# Finding the share of Hf replaced by Zr that sets the band gap of SrHfO3 (I4/mcm)

We seek the share of Hf replaced by Zr that brings the band gap of SrHfO3 (I4/mcm) to 5.939 eV. The tolerance is 0.020 eV. Calculations use HSE06@PBE in GPAW. All geometries had been optimized with PBEsol before this work. Calculations are available only at 0, 25, 50, 75 and 100 %.

A first run at 50 % yields 5.746 eV. This falls short of the target. A single run gives no direction. At 100 %, the result is 5.600 eV. The last step went the wrong way. The next run, at 25 %, lies on the other side. It gives 5.829 eV. The direction is right. The step was not large enough, so we continue to 0 %. It gives 5.928 eV. The tolerance is met, and the search ends here.